## Finding the strain along [010] under uniaxial stress at which Ge2SiN4 (Pm) reaches a target volume per atom

At which strain along [010] under uniaxial stress does the volume per atom of Ge2SiN4 (Pm) reach 11.37 Å³, within 0.01 Å³? Calculations with LDA in VASP 6.6.1 answer this. Runs can only be done at -2, -1, 0, +1 and +2 %. Nothing in between is available.

Starting at 0 %, the calculation returns 11.51 Å³.

The value so far is too high. Since stretching a crystal usually gives it more volume, the next run moves to -1 %, which gives 11.44 Å³.

Joining the last two results by a straight line gives about -2.0 % for the target. At -2 %, the nearest setting, the result is 11.37 Å³.

The target of 11.37 Å³ is met within the tolerance, and the search finishes after three runs.